# Search for a specified maximum zone-centre phonon frequency without LO shift among crystals of three elements

This memo describes a search among 14 crystals of three elements for one with a maximum zone-centre phonon frequency without LO shift of 603 cm⁻¹, within 20 cm⁻¹. Candidates are calculated one by one with PBEsol in the unnamed plane-wave code. Earlier calculations provide the bulk modulus for each candidate. These values are given in the following table.

| candidate | bulk modulus (GPa) |
|---|---|
| In4Te5O (Cm) | 19 |
| Sc4AlN5 (I4/m) | 218 |
| MgHfO3 (R-3) | 155 |
| SiGe5N8 (I-4) | 203 |
| InCuAg2 (P-6m2) | 98 |
| MgZn5Te6 (Pmm2) | 47 |
| YTaC2 (R-3m) | 225 |
| TaNb3O8 (Cmmm) | 258 |
| Ti2CrN3 (C2/m) | 295 |
| Ta2Al3Ir (P6_3/mmc) | 199 |
| Zn2NiCu (Pmmm) | 153 |
| ZnHgS2 (P6_3mc) | 67 |
| CaCuSe2 (P4/mmm) | 57 |
| HfNbSi (P3m1) | 135 |

The selection relies on a trend seen in earlier results for crystals of three elements: those with a higher bulk modulus mostly have a higher maximum zone-centre phonon frequency without LO shift. The search begins with MgZn5Te6. Its maximum zone-centre phonon frequency without LO shift is calculated as 268 cm⁻¹. With the result too low, a candidate with a higher bulk modulus is selected, namely Ta2Al3Ir at 199 GPa. It yields 545 cm⁻¹. A straight line through the last two results puts the target at a bulk modulus of about 231 GPa. Of the remaining candidates, YTaC2 comes nearest (225 GPa), and it gives 676 cm⁻¹. Drawing a straight line through the two most recent results gives a bulk modulus of roughly 211 GPa. Among those left, Sc4AlN5 (218 GPa) is nearest and yields 593 cm⁻¹. The search is therefore complete, with this crystal as the result after four runs.